**Finding the strain along [1-100] under uniaxial stress that gives BN (P6_3/mmc) a chosen mean nearest-neighbour distance**

The aim here is a mean nearest-neighbour distance of 1.453 Å for BN (P6_3/mmc), to within 0.002 Å, by adjusting the strain along [1-100] under uniaxial stress. Each trial is a calculation with rev-vdW-DF2 in VASP 6.6.1. Only the following settings can be computed: -3, -1.5, 0, +1.5 and +3 %.

The search opens at 0 %, with a result of 1.449 Å. The value so far is too low. Since stretching a crystal usually moves its atoms apart, the next setting to try is +1.5 %, on the side this points to. It gives 1.454 Å. With this, the target of 1.453 Å is met within the tolerance, and no further runs are needed.